### Tuning the strain normal to the plane of Pt2SiGe (Pmc2_1) by varying the biaxial strain in the (001) plane

At which biaxial strain in the (001) plane does the strain normal to the plane of Pt2SiGe (Pmc2_1) come to -2.62 %, within 0.30 %? This is found out here by a series of calculations with MACE-MPA-0, carried out in MACE. It should be kept in mind that runs are possible at -3, -1.5, +1.5 and +3 % and at no other settings.

To begin with, a calculation is made at -1.5 %. It gives 1.81 %. A value that is too high has been obtained. As a crystal that is stretched in a plane usually gets thinner across it, the next run is made at +1.5 %. This run yields -1.49 %. If a straight line is drawn through the last two results, the target is reached at about +2.5 %. The run is made at the nearest available setting, +3 %, and gives -2.70 %. The difference from the target, -2.62 %, is now within the tolerance, so the search can be ended.